**Finding a crystal among crystals that contain arsenic that has the wanted band gap**

Question: which of 13 crystals that contain arsenic reaches a band gap of 2.06 eV, to within 0.05 eV? Candidates are run one after another with G0W0@PBEsol in VASP. Before these calculations, all structures had been relaxed with PBEsol. We already have the mean atomic mass for all candidates, as shown here:

| candidate | structure | mean atomic mass (u) |
|---|---|---|
| Al4GaAs2P3 | P1 | 42 |
| Al2Ga2SbAs3 | Fmm2 | 67 |
| FeAsI | Pmn2_1 | 86 |
| SrMg2As2 | P-3m1 | 57 |
| AlGa3AsP3 | R3m | 50 |
| K2AuAs | Cmcm | 88 |
| Al2AsP | R3m | 40 |
| Mg3As2 | P-3m1 | 45 |
| Al3SbAsP | Cm | 51 |
| AlB3As4 | P-43m | 45 |
| Tl3AsSe3 | R3m | 132 |
| BAs | wurtzite | 43 |
| Al4As3P | Pm | 45 |

Earlier results for crystals that contain arsenic show that those with a higher mean atomic mass mostly have a smaller band gap. This helps decide which candidate to try next.

The search begins with Al2Ga2SbAs3, at 1.16 eV. Too low. We move to a lower mean atomic mass and try Al4GaAs2P3 (42 u), which gives 2.06 eV. Al4GaAs2P3 comes out at 2.06 eV, close enough to 2.06 eV. In all, the search needed two runs.